The question addressed is which biaxial strain in the (001) plane gives In3Co (P4_2/mnm) an in-plane stress of −0.986 GPa to within 0.200 GPa. The answer comes from a series of PET-OMAD-S calculations in UPET. The available settings are -1.5, -0.75, +0.75 and +1.5 %, and runs at any other setting are not possible.

At −1.5 %, the starting point, the result is −1.824 GPa. The value obtained so far is too low. Because more stretching needs more tensile stress, the search moves to +0.75 %, which gives 0.871 GPa. Following a straight line through the previous two runs, the target should lie near −0.80 %. The nearest setting that can be used is −0.75 %, and it yields −0.896 GPa. The result is within the tolerance, so the workflow accepts it and stops the search.